The extinction coefficient at 589 nm of GaInSbAs (P2) depends on the share of In replaced by Al, and the task is to find the setting at which it equals 0.57 within 0.02. All calculations use TASK in VASP 6.6.1. The crystal structures were not relaxed with the method used for the properties but, in a preceding step, with PBEsol. For this question, the available settings are 0, 33.3, 66.7 and 100 %. Runs at any setting in between cannot be made.

The initial run is made at 100 % and gives 0.15.

With the first run at an extreme setting and its value too low, all remaining choices lay on one side. Of these, 66.7 % was taken next. Its result was 0.27.

This moved towards the target without reaching it. Continuing in the same direction, a run at 33.3 % gives 0.41.

The last step went in the right direction but not far enough, so the next run is made further on, at 0 %. It gives 0.57.

This result lies close enough to the target, so no further runs are needed.